This entry records the search for the biaxial strain in the (010) plane at which the maximum atomic spin moment of Au4Mo (C2/m) reaches 1.44 μB, within 0.01 μB. Each run is a PBEsol calculation performed in VASP 6.6.1. Calculations are available only at the following settings: -1, 0, +1 and +2 %.

A first calculation at -1 % returns 1.21 μB. At the extreme setting used first, the value was too low. This leaves only the settings on one side to be tried. The run at +1 % gives 1.39 μB. Linear estimation from the two latest results suggests a setting of about +1.6 %. The nearest one available, +2 %, returns 1.44 μB. This value meets the target of 1.44 μB within the tolerance, which concludes the search.